Here the task is to find the pressure that brings the lattice parameter a of CdTe (zinc blende) to 6.502 Å, with a tolerance of 0.010 Å. The runs are done with Stillinger-Weber in LAMMPS 22 Jul 2025. I can only run the calculation at 0, 1, 2 and 3 GPa, so I will restrict the search to these settings.

My first calculation is at 1 GPa. It gives 6.433 Å. The value so far is too low. Since pressure usually shortens the lattice parameters, I move to 0 GPa, which gives 6.506 Å.

That meets the target 6.502 Å within the tolerance, and I stop. Interpolating between the runs, I would expect exactly 6.502 Å at about 0.05 GPa.